The aim is to find the biaxial strain in the (110) plane at which the density of ScAlN2 (P4/mmm) reaches 4.117 g/cm³, within 0.010 g/cm³. This is determined from PET-OMat-S calculations in UPET. No runs can be made at settings other than -2, -1, 0, +1 and +2 %.

Starting at 0 %, the result is 4.064 g/cm³.

The last result is too low. Given that stretching a crystal usually lowers its density, the search moves to -1 %. This setting yields 4.122 g/cm³.

This run is within the tolerance. No further settings are tried.